Out of 9 crystals that contain magnesium, we wanted the one whose volume per atom is 22.473 Å³, give or take 0.800 Å³. Each candidate was calculated in turn with LDA, using VASP.

What we did know from the start is the mean atomic mass of each crystal:

```json
[
  {"candidate": "MgAlGa3CdO8", "structure": "R3m", "mean atomic mass (u)": 35.8},
  {"candidate": "Mg3BeHg3Te7", "structure": "R3m", "mean atomic mass (u)": 112.6},
  {"candidate": "Mg3ZnO4", "structure": "Pm-3m", "mean atomic mass (u)": 25.3},
  {"candidate": "Mg2Ni", "structure": "I4/mcm", "mean atomic mass (u)": 35.8},
  {"candidate": "Cs4Mg2SbAsI2", "structure": "Cm", "mean atomic mass (u)": 103.1},
  {"candidate": "MgZn3CdS5", "structure": "R3m", "mean atomic mass (u)": 49.3},
  {"candidate": "MgSnN2", "structure": "R3m", "mean atomic mass (u)": 42.8},
  {"candidate": "Mg3BeHg3S7", "structure": "R3m", "mean atomic mass (u)": 64.9},
  {"candidate": "Mg3BeHg3Se7", "structure": "R3m", "mean atomic mass (u)": 88.3}
]
```

For crystals that contain magnesium, earlier results suggest a trend: the mean atomic mass and the volume per atom tend to rise together, so those with a higher mean atomic mass mostly have a larger volume per atom. This guides which one to pick.

I started with Cs4Mg2SbAsI2, which gives 41.604 Å³.

Too high, so the next choice is a crystal whose mean atomic mass is lower. That is MgSnN2, at 42.8 u, and it comes out at 13.718 Å³.

Drawing a straight line through the last two points, the target should lie near a mean atomic mass of 61.7 u. The closest remaining candidate is Mg3BeHg3S7 at 64.9 u, which gives 21.995 Å³.

This crystal is the answer, since its result is within the tolerance of the target.